## Which of the crystals with the half-Heusler structure has the wanted maximum zone-centre phonon frequency without LO shift

We now ask which of 16 crystals with the half-Heusler structure has a maximum zone-centre phonon frequency without LO shift of 385.1 cm⁻¹, within 7.0 cm⁻¹. The maximum zone-centre phonon frequency without LO shift is calculated with PBEsol in the unnamed code, one candidate at a time. Before starting, it helps to recall the mean nearest-neighbour distance of the candidates, known from earlier calculations:

| candidate | mean nearest-neighbour distance (Å) |
|---|---|
| TiCoSb | 2.519 |
| MgAgSn | 2.792 |
| AlInC | 2.504 |
| PtSiGe | 2.537 |
| LiCuS | 2.372 |
| CeSeO | 2.697 |
| AlCuAu | 2.515 |
| HfRhBi | 2.746 |
| RuWSi | 2.499 |
| NiSnSb | 2.714 |
| CeSO | 2.606 |
| ThPdSn | 2.906 |
| CaCuBi | 2.848 |
| NiSnC | 2.383 |
| AlCuRh | 2.433 |
| CeTeO | 2.871 |

Earlier results for crystals with the half-Heusler structure show that those with a larger mean nearest-neighbour distance mostly have a lower maximum zone-centre phonon frequency without LO shift. We use this to guide the choice of candidates. For AlInC, the first crystal we calculate, the maximum zone-centre phonon frequency without LO shift is 220.7 cm⁻¹. That lies below the target, so we look for a smaller mean nearest-neighbour distance. The choice is LiCuS, whose mean nearest-neighbour distance is 2.372 Å, and the result is 388.1 cm⁻¹. That matches the target of 385.1 cm⁻¹, so this is the crystal we wanted, and the search is complete after two runs.